Screening of films that contain sulfur for a target electron affinity

Which of 13 films that contain sulfur has an electron affinity of 3.74 eV within 0.08 eV? To answer this, the electron affinity was calculated candidate by candidate using PBEsol in VASP 6.6.1.

The band gap of each candidate, taken from earlier calculations, is listed below.

```
candidate          crystal structure    film  band gap (eV)
PtS(101)                    P4_2/mmc  15.1 Å          0.396
Ge4SnTe4S(11-20)                 R3m   4.2 Å          0.670
MgZn3Se2S2(11-20)               P3m1   5.9 Å          2.542
MgZn2S3(11-20)                   R3m   3.8 Å          3.255
Ba2S3(110)                    I4_1md   4.2 Å          1.716
InAgTeS(11-20)                   R3m   4.0 Å          2.504
PtSnS(001)                     P2_13   9.2 Å          0.531
MgS2(11-20)                     R-3m   5.9 Å          1.078
PbSnS2(010)                     Amm2  10.3 Å          0.837
CaFeSO(11-20)                 P6_3mc   5.6 Å          0.183
LaSO(110)                       Cmce   8.0 Å          1.931
PbS(110)                   rock salt   4.2 Å          1.746
Cu2S(001)                   P4_32_12   7.8 Å          0.947
```

Among films that contain sulfur, a larger band gap has mostly gone with a smaller electron affinity in earlier results, and the selection was made accordingly. First, Ba2S3(110) was calculated. The result is 2.51 eV. Since the value falls short of the target, PtS(101) was taken next because of its smaller band gap of 0.396 eV. The result is 5.01 eV. A straight line through the last two results puts the target at a band gap of about 1.067 eV. Of the remaining candidates, MgS2(11-20) (1.078 eV) comes nearest and gives 3.74 eV. With this result within the tolerance, the search is complete. It required three runs.